### Search among crystals that contain phosphorus for a target effective electron mass

The aim is to identify which of 9 crystals that contain phosphorus has an effective electron mass of 0.06 mₑ within 0.01 mₑ. Candidates are calculated one after another with PBE in FLEUR. Below, each candidate is listed with its minimum direct gap from earlier calculations.

```
candidate,structure,minimum direct gap (eV)
HfZnP2,R3m,1.530
MgSnP2,I-42d,1.189
GaBP2,P-4m2,0.327
Ga5As4P,I-4,0.433
Al4As3P,Amm2,1.454
GaP,R-3m,1.147
LiPSe2,Cm,0.302
B2PN,P-4m2,0.482
Al4As3P,P-43m,1.389
```

In earlier results for crystals that contain phosphorus, the effective electron mass is mostly larger when the minimum direct gap is larger. The selection of candidates is based on this.

For MgSnP2, the first candidate, the calculated effective electron mass is 0.13 mₑ. The last result exceeds the target. A candidate with a smaller minimum direct gap is therefore calculated: GaP (1.147 eV), which yields 0.26 mₑ. Contrary to expectation, GaP gives a value further from the target. This indicates that the minimum direct gap is not all that counts, and further candidates are considered. A smaller minimum direct gap is sought in the next candidate because the last result lies above the target. This leads to B2PN, with 0.482 eV, which gives 0.29 mₑ. The result for B2PN moved away from the target, contrary to the rule of thumb, which shows that the minimum direct gap is not the only factor. The search is continued. A smaller minimum direct gap is sought in the next candidate because the last result lies above the target. This leads to LiPSe2, with 0.302 eV, which gives 0.06 mₑ. The search ends here, since this crystal reaches the target of 0.06 mₑ within the tolerance after four runs.